Here the task is to find, among 17 crystals of space group Fmm2, a crystal whose maximum atomic spin moment is 2.861 μB, with a tolerance of 0.080 μB. Each candidate is calculated separately with PBEsol, running VASP. Earlier calculations give me the mean nearest-neighbour distance for each candidate, as follows.

```
candidate      mean nearest-neighbour distance (Å)
CoNi2PtB2                                   2.1459
Fe3PdB2                                     2.1798
MnFeCo                                      2.4018
FeCoPt2B2                                   2.2412
MnFe4Ni8PdPt2                               2.4873
Fe4Co6NiPt                                  2.4507
Fe3NiB2                                     2.1181
Nb2CrWN4                                    2.1335
Fe2CoNi2Pt3                                 2.5674
Co3NiB2                                     2.0946
Al4CoNi2Rh                                  2.4725
MnFeCo2Ni                                   2.3926
FeCoPd2B2                                   2.2305
CoCu2SnS4                                   2.2510
Co7Pt                                       2.4604
La3Fe4Os4B6                                 2.2311
Fe2Co3Ni2Pt                                 2.4783
```

I rely on a pattern seen earlier for crystals of space group Fmm2: those with a larger mean nearest-neighbour distance mostly show a larger maximum atomic spin moment.

My first choice is Fe3PdB2, with a result of 2.179 μB.

Since the value lies below the target, I choose a crystal with a larger mean nearest-neighbour distance. This is CoCu2SnS4 (2.2510 Å), which gives 1.844 μB.

With CoCu2SnS4 the value went the wrong way, contrary to the rule of thumb. Clearly the mean nearest-neighbour distance does not decide everything, and the search continues. Since the value lies below the target, I choose a crystal with a larger mean nearest-neighbour distance. This is Co7Pt (2.4604 Å), which gives 1.664 μB.

Contrary to what the rule of thumb suggests, Co7Pt is further from the target than before. The mean nearest-neighbour distance alone does not settle the matter, so I go on. Since the value lies below the target, I choose a crystal with a larger mean nearest-neighbour distance. This is Fe2CoNi2Pt3 (2.5674 Å), which gives 2.851 μB.

That is within the tolerance, so this is the crystal I was looking for.